Out of 12 crystals of space group Cmmm, which one has a formation energy of -0.39 eV/atom (within 0.04 eV/atom)? To find out, we calculated the formation energy for the candidates one after the other, using r2SCAN+SOC in the unnamed code. The table below lists the mean atomic mass of each candidate, which we already know.

<table>
<tr><th>candidate</th><th>mean atomic mass (u)</th></tr>
<tr><td>AlWSe2S2</td><td>72</td></tr>
<tr><td>ZrTi3N4</td><td>36</td></tr>
<tr><td>V5Si</td><td>47</td></tr>
<tr><td>TiTa</td><td>114</td></tr>
<tr><td>VMoGe4</td><td>73</td></tr>
<tr><td>ZrMo3N4</td><td>54</td></tr>
<tr><td>Zr3NbC4</td><td>52</td></tr>
<tr><td>W4C3</td><td>110</td></tr>
<tr><td>V5Ir</td><td>74</td></tr>
<tr><td>TiMo</td><td>72</td></tr>
<tr><td>AlWSe4</td><td>88</td></tr>
<tr><td>V4C3</td><td>34</td></tr>
</table>

For crystals of space group Cmmm, a higher mean atomic mass usually goes along with a higher formation energy, based on earlier results. This helped us choose the next candidate. For W4C3, our first candidate, we get a formation energy of 0.08 eV/atom. This is higher than we want, so we went to AlWSe4, whose mean atomic mass of 88 u is lower. We get -0.37 eV/atom. This matches -0.39 eV/atom within the tolerance, so the search is over.